A sequence of runs with EAM in LAMMPS is carried out to identify the share of Fe replaced by Mo at which the lattice parameter b of Fe3Ni2 (C2/m) equals 4.37 Å within 0.02 Å. The settings considered here are restricted to 0, 33.3, 66.7 and 100 %.

The search is begun at 33.3 %, where 4.13 Å is found. This value is too low, and a single run does not show in which direction to proceed, so a second run is made at 0 %. It gives 4.03 Å.

The direction of the previous step was incorrect. At 100 %, on the other side, 4.37 Å is obtained. With this value, the target of 4.37 Å is met within the tolerance, so the search was ended after three runs.